Which of 11 crystals that contain lanthanum has an elastic constant C44 of 19.43 GPa, to within 2.00 GPa? Candidates are calculated one after another with PET-MAD-S 1.6 in UPET 0.3.1. The volume per atom of each candidate is known from earlier calculations and is listed below.

```
candidate,structure,volume per atom (Å³)
LaBi,rock salt,36.8
LaSb,rock salt,35.1
LaMg,CsCl type,31.6
La2Au2GeSn,P3m1,25.4
La2GaAu4Sb,R-3m,23.0
La2Pd3IrSi4,P4mm,18.2
LaYSi,I4/mmm,27.8
La2TiMoN4,P-6m2,12.9
LaCd2Ru2B,P4/mmm,18.2
SrLa2In,Heusler,33.3
CsLaTe2,R-3m,43.4
```

Previous results for crystals that contain lanthanum suggest that the elastic constant C44 is mostly lower when the volume per atom is larger, and the candidates are chosen accordingly.

LaYSi is taken as the starting candidate, and its elastic constant C44 is found to be 21.87 GPa. With the value too high, LaMg is chosen next for its larger volume per atom of 31.6 Å³. The calculation returns 31.74 GPa. The calculation for LaMg does not follow the rule of thumb, as the result moves away from the target. Other factors besides the volume per atom therefore play a part, and further candidates are examined. With the value too high, LaSb is chosen next for its larger volume per atom of 35.1 Å³. The calculation returns 20.31 GPa. The search ends with LaSb, which gives 20.31 GPa and thus lies within the tolerance. In all, three runs were made.